# Mg4ZnO5 (I4/mmm): volume per atom against biaxial strain in the (001) plane

The target is a volume per atom of 9.301 Å³ for Mg4ZnO5 (I4/mmm), within 0.020 Å³. The setting to vary is the biaxial strain in the (001) plane. Each run uses PBEsol in Quantum ESPRESSO. The available settings are -1.2, 0, +1.2 and +2.4 %, and no others.

First run: 0 %. Result: 9.437 Å³. The result is too high. Recall that stretching a crystal usually gives it more volume. We therefore try -1.2 % and get 9.295 Å³. That is close enough. The search took two runs. Exactly 9.301 Å³ would follow at about -1.15 %, by interpolation between the runs.